Finding the share of Lu replaced by Ti that gives LuN (rock salt) the Debye temperature we want

At what share of Lu replaced by Ti does the Debye temperature of LuN (rock salt) reach 561 K, to within 20 K? In this example we answer that question with PBEsol calculations in VASP. We are limited to a fixed set of settings here, namely 0, 25, 50, 75 and 100 %, so no other values can be chosen.

Starting at 50 %, we obtain 637 K. This is above the target. To see which way to move, we need a second run, so we try 0 % and get 497 K.

A linear estimate from the last two runs points to about 23 %. The nearest setting we can use is 25 %, and it gives 560 K. This is near enough to 561 K, so we stop after three runs.